Search over biaxial strain in the (10-10) plane for a prescribed band gap of SiC (wurtzite)

This section describes a search for the biaxial strain in the (10-10) plane that brings the band gap of SiC (wurtzite) to 2.24 eV, within 0.01 eV. All runs use PBE+D3(BJ) in Quantum ESPRESSO. Calculations are available only at the following settings: -2.25, -1.5, -0.75 and 0 %.

The first run, at -2.25 %, gives 2.18 eV.

With the first run placed at the limit of the range and its value below the target, the choice of direction is fixed. The workflow proceeds to -1.5 %, for which the result is 2.21 eV.

A linear estimate based on the last two results places the target near -0.75 %. The run is made at the closest available setting, -0.75 %, and yields 2.24 eV.

This value agrees with the target of 2.24 eV within the tolerance, so no further run is required.